We look for the thickness of a film with (10-10) faces at which the band gap of CdS (wurtzite) equals 3.6 eV, allowing a tolerance of 0.1 eV. The answer comes from calculations with GLLB-SC in GPAW 26.7.0. The crystal structures were relaxed beforehand with PBE, a different method from the one used for the values here. Keep in mind that runs exist only for 3.6, 7.3, 10.9 and 14.6 Å, so the answer must be one of these settings.

We begin at 14.6 Å, where the calculation gives 2.6 eV.
Run one used an extreme setting and fell short of the target. With only one direction left to try, 7.3 Å came next and gave 3.0 eV.
The value came closer to the target but did not reach it, so the next run is at 3.6 Å, further along. The result is 3.6 eV.
Since this lies within the tolerance, the search is finished.